I look for a band gap of 2.019 eV, within 0.200 eV, among 10 crystals that contain aluminium. The calculations are done with G0W0@PBE in VASP, one crystal at a time. I should add that the structures themselves were relaxed earlier with LDA, not with the method used for these values. The following table gives the mean atomic mass of the candidates, which is known beforehand.

<table>
<tr><th>candidate</th><th>structure</th><th>mean atomic mass (u)</th></tr>
<tr><td>GaAlP2</td><td>Pmc2_1</td><td>39.66</td></tr>
<tr><td>Al3As2P</td><td>I-4m2</td><td>43.63</td></tr>
<tr><td>Sc2Al3GaN6</td><td>P3m1</td><td>27.05</td></tr>
<tr><td>ScAlO3</td><td>R32</td><td>23.99</td></tr>
<tr><td>AlN</td><td>wurtzite</td><td>20.49</td></tr>
<tr><td>LaAlO3</td><td>R-3c</td><td>42.78</td></tr>
<tr><td>ScAl2GaO6</td><td>R3</td><td>26.46</td></tr>
<tr><td>Sc2AlInN4</td><td>Pmm2</td><td>35.97</td></tr>
<tr><td>AlTlSe2</td><td>I4/mcm</td><td>97.33</td></tr>
<tr><td>AlBN2</td><td>P3m1</td><td>16.45</td></tr>
</table>

Earlier results tell me that, for crystals that contain aluminium, the band gap mostly goes down when the mean atomic mass goes up. This guides which candidate I try next.

The first candidate is AlBN2. It gives 5.613 eV.

The result is too high. The next candidate should have a higher mean atomic mass, so I take Al3As2P, with 43.63 u, and obtain 2.073 eV.

That is within the tolerance, so this is the crystal I was looking for.